# Target density of Al2Ge2Te5 (P-3m1): search over biaxial strain in the (0001) plane

For Al2Ge2Te5 (P-3m1), the biaxial strain in the (0001) plane is varied until the density is 5.820 g/cm³ within 0.020 g/cm³. All runs use rev-vdW-DF2 in Quantum ESPRESSO. No settings other than -2.4, -1.2, 0, +1.2 and +2.4 % are available for runs.

A first run at 0 % yields 5.655 g/cm³. The value so far is too low. Since stretching a crystal usually lowers its density, the next run uses −2.4 %, which gives 5.826 g/cm³. This meets the target within the tolerance. The search ends after two runs.